## Effect of share of Al replaced by Sc on the mean nearest-neighbour distance of InAlN2 (P3m1)

The share of Al replaced by Sc at which InAlN2 (P3m1) attains a mean nearest-neighbour distance of 2.08 Å, within 0.02 Å, is sought through calculations with PET-MAD-S 1.6 in UPET 0.3.1. The runs are restricted to 0, 33.3, 66.7 and 100 %.

A first calculation at 100 % yields 2.12 Å.

A value above the target at the outermost setting leaves settings on one side only. The next, 33.3 %, yields 1.99 Å.

A straight line through the last two runs reaches the target at about 79 %, and the nearest available setting, 66.7 %, gives 2.03 Å.

Between the neighbouring settings 66.7 % and 100 %, the result passes 2.08 Å, but neither setting comes within the tolerance. 100 % comes closest, with 2.12 Å. A linear estimate puts the target at about 85 %.